Among 10 crystals of space group P-6m2, which one comes to a shear modulus of 135 GPa, within 5 GPa? To find out, PET-MAD-S 1.6 calculations are run in UPET 0.3.1, one crystal at a time. The table below collects the mean nearest-neighbour distance for every candidate, as found in earlier calculations.

| candidate | mean nearest-neighbour distance (Å) |
|---|---|
| Mg6AuPt | 2.878 |
| InCu2Sb | 2.596 |
| InAg2Sb | 2.830 |
| KHfPBr2 | 2.727 |
| TaMoN2 | 2.190 |
| MgTi4InC2 | 2.351 |
| Ba2Ag2BiAs | 3.028 |
| TaNbCN | 2.223 |
| NbW2CN2 | 2.195 |
| InAu2Sb | 2.826 |

To choose among the candidates, we use what earlier results show for crystals of space group P-6m2: a larger mean nearest-neighbour distance mostly comes with a lower shear modulus.

First calculated: InCu2Sb, giving 26 GPa. Since the value lies below the target, we take TaMoN2, whose mean nearest-neighbour distance is smaller at 2.190 Å. Its result is 136 GPa. This crystal is the one that was looked for, so the search stops here.